For ZrTi7N4 (Cm), I determine with PBEsol calculations in VASP the biaxial strain in the (001) plane at which the density comes to 5.28 g/cm³ within 0.01 g/cm³. Calculations were feasible at -2, -1, 0, +1 and +2 % and at no other setting.

The initial run at 0 % gives a value of 5.33 g/cm³.
At this point my result was too high. It is known that stretching a crystal usually lowers its density, so the next setting I chose was +1 %, and it yielded 5.28 g/cm³.
This matches the target of 5.28 g/cm³ within the tolerance, so I stopped the search after two runs.